### Search among crystals with the wurtzite structure for a crystal with a set minimum direct gap

Among 11 crystals with the wurtzite structure, a crystal with a minimum direct gap of 3.0 eV, within 0.1 eV, is sought. Candidates are calculated one after the other with r2SCAN+rVV10 in VASP. Relaxation of the crystal structures was carried out earlier with PBEsol.

The table below lists the known mean atomic mass of each candidate.

```json
[
  {"candidate": "ZnTe", "mean atomic mass (u)": 96},
  {"candidate": "AlN", "mean atomic mass (u)": 20},
  {"candidate": "GaN", "mean atomic mass (u)": 42},
  {"candidate": "ZnS", "mean atomic mass (u)": 49},
  {"candidate": "ZnO", "mean atomic mass (u)": 41},
  {"candidate": "SnC", "mean atomic mass (u)": 65},
  {"candidate": "InP", "mean atomic mass (u)": 73},
  {"candidate": "AlP", "mean atomic mass (u)": 29},
  {"candidate": "CdSe", "mean atomic mass (u)": 96},
  {"candidate": "CdTe", "mean atomic mass (u)": 120},
  {"candidate": "BP", "mean atomic mass (u)": 21}
]
```

The selection is guided by a trend seen in earlier results for crystals with the wurtzite structure: where the mean atomic mass is higher, the minimum direct gap is mostly smaller.

A first calculation was made for SnC, giving 1.2 eV. To bring the result up, a candidate with a lower mean atomic mass is needed. The next calculation is for AlN, with a mean atomic mass of 20 u, and gives 4.8 eV. A straight line through the last two results puts the target at a mean atomic mass of about 42 u. Of the remaining candidates, GaN comes nearest (42 u), and it gave 2.3 eV. From a straight line through the last two points, the target is expected at a mean atomic mass of about 36 u. The run was made for ZnO, whose mean atomic mass of 41 u is closest, giving 1.2 eV. The result for ZnO moved away from the target, against the rule of thumb, so the mean atomic mass is evidently not all that counts. The search was continued. To bring the result up, a candidate with a lower mean atomic mass is needed. The next calculation is for BP, with a mean atomic mass of 21 u, and gives 2.9 eV. With this result, the crystal sought is identified, and the search is stopped.